The question here is at which biaxial strain in the (001) plane the density of K2SnBr6 (Fm-3m) reaches 3.774 g/cm³, within 0.006 g/cm³. We answer it with r2SCAN calculations in VASP. Only the settings -1.6, -0.8, 0, +0.8 and +1.6 % can be computed, and the search is restricted to these values.

The first run, at 0 %, gives 3.734 g/cm³. The result so far is too low, and stretching a crystal usually lowers its density. On that basis the search continues with -0.8 %, which returns 3.762 g/cm³. The last step went the right way but not far enough, so we go on to -1.6 %. It gives 3.792 g/cm³. Neither -1.6 % nor -0.8 % gives a result within the tolerance, although the target of 3.774 g/cm³ lies between them and they are adjacent among the available settings. The closer of the two is -0.8 %, with 3.762 g/cm³. Drawing a straight line between their results gives an estimate of about -1.12 % for the target.